# Ga2In2AsP3 (Pm): finding the biaxial strain in the (001) plane that gives a chosen volume per atom

This section determines the biaxial strain in the (001) plane at which Ga2In2AsP3 (Pm) attains a volume per atom of 25.13 Å³, with a tolerance of 0.04 Å³. All runs use optB88-vdW in SIESTA. Runs are possible at -0.75, 0, +0.75 and +1.5 % and at no other setting.

Starting at +1.5 %, we obtain 25.43 Å³.

The current value is too high. Since stretching a crystal usually gives it more volume, the setting should move accordingly. The next run uses 0 %. Its value is 24.87 Å³.

A straight line through the last two runs reaches the target at about +0.70 %. The nearest available setting is +0.75 %, and it gives 25.15 Å³.

The result of 25.15 Å³ at +0.75 % meets the target. In total, three runs were needed.